Which of these 11 crystals of four elements reaches a minimum direct gap of 1.06 eV (within 0.20 eV)? We check one candidate after another with HSE06@PBE calculations in GPAW. These calculations start from structures that had already been relaxed with PBEsol.

We already have the mean atomic mass for each candidate, so we list it here:

```
candidate    structure  mean atomic mass (u)
ZnGeSn2O6           R3                  47.1
KLaZr2O6          Pmm2                  45.6
Mg2HgSe2S        I-4m2                  73.2
ZrGe2SnO6         Amm2                  45.1
KAgH2O2           Pma2                  30.2
AlGa3In2As6       P31m                  76.3
LiSiNO          Pca2_1                  16.3
HfSi3Ge2N8          Pm                  37.1
LaYAl2O6         P-3m1                  37.8
ZnCdSi2O6           Cm                  33.0
Hf2SiGeO8         P3m1                  48.8
```

The choice is guided by a trend seen in earlier results for crystals of four elements: the ones with a higher mean atomic mass mostly have a smaller minimum direct gap.

First up is ZnGeSn2O6, with a minimum direct gap of 3.22 eV.

Too high, so the next candidate should have a higher mean atomic mass. We take Mg2HgSe2S (73.2 u) and get 1.99 eV.

That is too high, so we pick a crystal with a higher mean atomic mass next: AlGa3In2As6, whose mean atomic mass is 76.3 u. It gives 0.76 eV.

After three runs, the search ends without a hit. The results and the search rule point to a mean atomic mass between 73.2 u and 76.3 u for the crystal we are after, and no candidate left on the list sits there. Closest result: AlGa3In2As6, with 0.76 eV.